# Finding the biaxial strain in the (10-10) plane that gives Mg2Al3InO8 (R-3m) the wanted minimum direct gap

This search concerns Mg2Al3InO8 (R-3m). We want the biaxial strain in the (10-10) plane at which its minimum direct gap is 3.779 eV, within 0.009 eV. All runs use PBEsol in VASP 6.6.1. You can run the calculation at -4.5, -3, -1.5 and 0 %, but at no other setting.

The first run is at 0 %. It gives 3.597 eV. The result of the first run, at an end setting, is too low. This leaves settings on one side only. So -1.5 % is the next choice. It gives 3.684 eV.

We draw a straight line through the last two results. It meets the target at about -3.1 %. We run at -3 %, the closest setting we have, and get 3.754 eV. That was the right direction, but we are not there yet. Next we run at -4.5 %. It gives 3.799 eV. The search ends without a match. The results for -4.5 % and -3 % enclose 3.779 eV, but both miss the tolerance. We report -4.5 %, which gives 3.799 eV. A straight line between the two points gives roughly -3.8 %.

The following table gives each run from the steps above, in the order they were made.

```json
[
  {"strain (%)": 0, "minimum direct gap (eV)": 3.597},
  {"strain (%)": -1.5, "minimum direct gap (eV)": 3.684},
  {"strain (%)": -3, "minimum direct gap (eV)": 3.754},
  {"strain (%)": -4.5, "minimum direct gap (eV)": 3.799}
]
```